Selecting from films that contain oxygen by ionisation energy

Which of the 10 films that contain oxygen reaches an ionisation energy of 8.24 eV, within 0.10 eV, follows from calculations with r2SCAN in the unnamed plane-wave code, run for one candidate at a time. The table below lists the mean nearest-neighbour distance for each candidate, taken from earlier calculations.

| candidate | crystal structure | film | mean nearest-neighbour distance (Å) |
|---|---|---|---|
| ScAl2InO6(001) | P2_1/c | 7.7 Å | 1.835 |
| ZnMoO4(110) | P2/c | 7.2 Å | 1.804 |
| Cu2O(311) | Pn-3m | 7.6 Å | 1.832 |
| LaSO(110) | Cmce | 10.7 Å | 2.220 |
| ZnGeO3(10-11) | R-3 | 12.4 Å | 1.843 |
| AlInO3(10-10) | P6_3/mmc | 8.5 Å | 1.901 |
| MgAlInO4(11-20) | R3m | 8.3 Å | 1.908 |
| InBiO3(11-20) | R3c | 8.8 Å | 2.113 |
| Th2CeO6(001) | Immm | 11.7 Å | 2.306 |
| La2MgMnO6(11-20) | R-3 | 5.5 Å | 1.957 |

In earlier results for films that contain oxygen, the ionisation energy is mostly lower when the mean nearest-neighbour distance is larger. The candidates are chosen with this in mind.

A calculation for ScAl2InO6(001), the first candidate, gives an ionisation energy of 6.13 eV. The value is too low, so ZnMoO4(110), with a smaller mean nearest-neighbour distance of 1.804 Å, comes next and gives 8.21 eV. This matches the target of 8.24 eV, and the search ends after two runs.